Mean nearest-neighbour distance of V2WMoS8 (Pmm2) as a function of biaxial strain in the (010) plane

This section records a search for the biaxial strain in the (010) plane at which the mean nearest-neighbour distance of V2WMoS8 (Pmm2) equals 2.3635 Å to within 0.0020 Å. All runs used PBE+D3(BJ) in VASP 6.6.1. My runs can be set up at -3, -1.5, 0, +1.5 and +3 % and nowhere else.

I started at -1.5 %, which gives 2.3433 Å. So far the value is too low. Since stretching a crystal usually moves its atoms apart, I moved to 0 %, which gives 2.3536 Å.

The linear estimate from the last two runs is about +1.4 %. I used +1.5 %, the nearest setting available, and it gives 2.3640 Å. That result lies close enough to the target of 2.3635 Å, and the search stops after three runs.

The table below records every run, in the order in which I performed them.

| strain (%) | mean nearest-neighbour distance (Å) |
|---|---|
| -1.5 | 2.3433 |
| 0 | 2.3536 |
| 1.5 | 2.3640 |